Reaching a target density in GaIn5N6 (P3m1) by varying the strain along [11-20] under uniaxial stress

The question addressed by these r2SCAN calculations in VASP is at which strain along [11-20] under uniaxial stress the density of GaIn5N6 (P3m1) equals 6.74 g/cm³, within a tolerance of 0.01 g/cm³. Only the settings -3, -2, -1 and 0 % were available for the runs.

The first run, at -3 %, gives 6.83 g/cm³. At this point the result is too high. It is known that stretching a crystal usually lowers its density. This points the search toward -2 %, where the value is 6.80 g/cm³. A linear estimate from the last two results places the target near 0.0 %, so the next run is at 0 %, the closest available setting. It yields 6.74 g/cm³. The value is close enough to the target, and the search ends after three runs.